The question is which biaxial strain in the (001) plane brings the density of Al3Co2Cu (C2/m) to 5.875 g/cm³, within 0.010 g/cm³. Calculations with PBE in VASP 6.6.1 answer it. The set of possible settings is limited to -3.6, -2.4, -1.2 and 0 %.

The search starts at 0 %. The result is 5.697 g/cm³. So far the result is too low. Since stretching a crystal usually lowers its density, the next setting is -2.4 %. It gave 5.871 g/cm³. The result lies within the tolerance. No further runs are needed.